**Search over thickness of a film with (10-11) faces for a target mean nearest-neighbour distance of Bi (R-3m)**

This search looks for the thickness of a film with (10-11) faces at which Bi (R-3m) reaches a mean nearest-neighbour distance of 3.1002 Å, within 0.0020 Å. I ran the calculations with SevenNet-0 in SevenNet. In this setup, runs are possible only at 7.4, 11.1, 14.8 and 18.6 Å.

I started at 11.1 Å and obtained 3.0812 Å. The value is below the target. To find the direction, I tried 7.4 Å, which gave 3.0653 Å. That moved away from the target. I turned to the other side and tried 18.6 Å, which gave 3.1000 Å. The result lies within the tolerance of the target, so no further runs are needed.